The question was at which biaxial strain in the (100) plane the band gap of Al5GaP6 (Cm) reached 1.39 eV, within 0.02 eV. We answered it with LDA calculations in CP2K. Before these calculations, the structures were relaxed with PBEsol. Runs were possible only at 0, +1, +2 and +3 %.

A first run at 0 % came out at 1.50 eV. The first run had used the setting at one end of the range. Its result was too high. Only settings on one side were left. The next was +2 %. It gave 1.28 eV. We drew a straight line through the last two results. It hit the target near +1.0 %. We ran the closest setting, +1 %, and got 1.39 eV. That fell within the tolerance. No further run was needed.